### Setting strain along [010] under uniaxial stress so that SiGeO4 (Cmmm) has the wanted density

At which strain along [010] under uniaxial stress does the density of SiGeO4 (Cmmm) reach 5.39 g/cm³, within 0.01 g/cm³? We answer this with LDA calculations in Quantum ESPRESSO 7.5. The settings available for the runs are 0, +1, +2 and +3 %, and no others.

Run one is at +2 %. It gives 5.34 g/cm³.

The current value is too low. From physics, stretching a crystal usually lowers its density. That points us to 0 %, and the run gives 5.42 g/cm³.

A linear estimate based on the last two runs gives +0.8 %. Next is +1 %, the closest available setting, with a result of 5.38 g/cm³.

That result is close enough to the target of 5.39 g/cm³, and we stop after three runs.